## Biaxial strain in the (001) plane required for a target mean nearest-neighbour distance of Zn4SiSn3P8 (C2)

At which biaxial strain in the (001) plane does the mean nearest-neighbour distance of Zn4SiSn3P8 (C2) reach 2.3619 Å, within 0.0020 Å? Calculations with PBEsol in VASP answer this. Runs can be performed at -1.2, 0, +1.2 and +2.4 % and at no other setting.

Starting at 0 % gives 2.3509 Å.

The value so far is too low. Since stretching a crystal usually moves its atoms apart, the next setting is +1.2 %, which gives 2.3626 Å.

The target 2.3619 Å is met within the tolerance, which ends the search after two runs.